Searching crystals that contain gallium for a target band gap

Here the question is which of 14 crystals that contain gallium gives a band gap of 2.91 eV. A deviation of 0.06 eV is allowed. The band gap is calculated candidate by candidate, using LDA in Elk 10.4.9. Before these calculations, the structures were relaxed. The method for that step was PBEsol.

For each candidate, the mean atomic mass is known in advance. It is shown below.

| candidate | mean atomic mass (u) |
|---|---|
| Ga3SbAs2 (P3m1) | 80.1 |
| GaCdCu (Pmmm) | 81.9 |
| Al2GaAs3 (P3m1) | 58.1 |
| AlGaPN (P3m1) | 35.4 |
| YGa2 (P6/mmm) | 76.1 |
| Al2GaP3 (P3m1) | 36.1 |
| Al2GaSb3 (P3m1) | 81.5 |
| Ga2AsP (P-4m2) | 61.3 |
| Ga2AsP (P3m1) | 61.3 |
| Lu3GaN4 (Pm-3m) | 81.3 |
| GaAlN2 (P3m1) | 31.2 |
| CaGa2 (P6/mmm) | 59.8 |
| Ga3InP4 (P-43m) | 56.0 |
| GaAlP2 (P-4m2) | 39.7 |

Among crystals that contain gallium, a higher mean atomic mass mostly goes with a smaller band gap. Earlier results show this. We use it to pick the next candidate.

The first calculation is for GaCdCu. It gives a band gap of 0.00 eV.

Too low. The next candidate needs a lower mean atomic mass. That is GaAlN2, at 31.2 u. Its result is 2.88 eV.

The search ends here. This crystal is the one sought.